Using PET-OMAD-S in UPET, I looked for the pressure at which the bulk modulus of NbAlRu2 (Heusler) equals 278 GPa to within 3 GPa. The settings available to me were limited to 0, 3, 6, 9 and 12 GPa.

I started at 0 GPa and got 230 GPa. Because I had started at an extreme setting and fallen short, there was only one direction left to go. I moved to 6 GPa and obtained 256 GPa. The linear estimate from the last two runs is about 11.1 GPa. The nearest setting I can use is 12 GPa, which gives 283 GPa. 6 GPa and 12 GPa lie on either side of the target, so 9 GPa is the natural next step. It gives 269 GPa. So the target of 278 GPa cannot be hit with the settings on offer. It lies between the results for the neighbours 9 GPa and 12 GPa, neither within the tolerance. The best of the two is 12 GPa, with 283 GPa. If the value changed in a straight line between them, it would reach the target at about 10.9 GPa.